## Selecting a crystal by longitudinal speed of sound among crystals that contain tin

Target: a longitudinal speed of sound of 5.53 km/s within 0.10 km/s. Candidates: 10 crystals that contain tin. Calculations: SevenNet-0+D3(BJ), SevenNet, one at a time.

The table lists the volume per atom of each candidate as obtained in earlier calculations.

\begin{tabular}{lr}
\hline
candidate & volume per atom (Å³) \\
\hline
Mg4SiSnO8 (F-43m) & 10.458 \\
HfSnPb2O6 (C2/m) & 13.803 \\
Sr2HfSnO6 (C2/m) & 13.593 \\
Mg2CdSnO4 (Pm) & 12.742 \\
SiSn3O8 (P2) & 10.989 \\
SiSnPb2O8 (Cmm2) & 11.985 \\
Ti2SiSnO8 (Imm2) & 10.258 \\
SnSiO4 (Pmmm) & 10.187 \\
Mg4Zr2SiSnN8 (P1) & 13.184 \\
Cd4SiSnO8 (F-43m) & 13.063 \\
\hline
\end{tabular}

In earlier results for crystals that contain tin, the longitudinal speed of sound is mostly lower where the volume per atom is larger. This is used to select among the candidates.

1. First, SnSiO4. Result: 8.07 km/s.
2. Too high, so a crystal with a larger volume per atom is next: Cd4SiSnO8, with volume per atom 13.063 Å³. It gives 5.31 km/s.
3. The last two results, joined by a straight line, place the target near a volume per atom of 12.834 Å³. Mg2CdSnO4, with 12.742 Å³, comes nearest and gives 5.16 km/s.
4. Result for Mg2CdSnO4: further from the target, against expectation from volume per atom. The search continues nonetheless. Since the last result is too low, the next candidate has a smaller volume per atom: SiSnPb2O8, at 11.985 Å³, giving 5.56 km/s.

This meets the target of 5.53 km/s, so the search ends with this crystal.